# Controlling the mean nearest-neighbour distance of BiSbTeSe2 (single layer) with the biaxial strain in its plane

The task is to find the biaxial strain in its plane that gives BiSbTeSe2 (single layer) a mean nearest-neighbour distance of 2.899 Å within 0.001 Å. Each run is a PBEsol calculation in VASP. The set of possible settings is fixed: 0, +0.75, +1.5 and +2.25 %.

I started at 0 %, which gives 2.886 Å.

So far the value is too low. The next setting follows from the fact that stretching a crystal usually moves its atoms apart, which points to +1.5 %. Its result is 2.899 Å.

That is within the tolerance, so the search stops here.